### Which of the crystals that contain antimony has the wanted volume per atom

Target: volume per atom equal to 35.2 Å³ within 0.5 Å³, among 10 crystals that contain antimony. Method SCAN, code VASP, one candidate per run.

The table lists the candidates and their mean atomic mass, which is known in advance.

\begin{tabular}{lr}
\hline
candidate & mean atomic mass (u) \\
\hline
Al2In4B2Sb3As5 (Amm2) & 79.7 \\
SnSb (P6/mmm) & 120.2 \\
Al6Sb3As2P (Cm) & 59.0 \\
Zr2CuSb3 (P-4m2) & 101.9 \\
Ga5SbAs2P2 (Imm2) & 68.2 \\
Na2BiSbO6 (R3) & 47.3 \\
Ni2SbAs (P-6m2) & 78.5 \\
LaSb (rock salt) & 130.3 \\
LaZnSbO (P4/nmm) & 85.5 \\
Ga5InSb3As3 (Cm) & 87.8 \\
\hline
\end{tabular}

Previous results for crystals that contain antimony say that a higher mean atomic mass mostly means a larger volume per atom, at least within this group. The search relies on that.

1. I started with LaZnSbO. Result: 21.1 Å³.
2. That is below target. Next is LaSb, with a higher mean atomic mass of 130.3 u. Result: 34.9 Å³.

That is close enough to 35.2 Å³ to be within the tolerance, so this crystal is the one sought.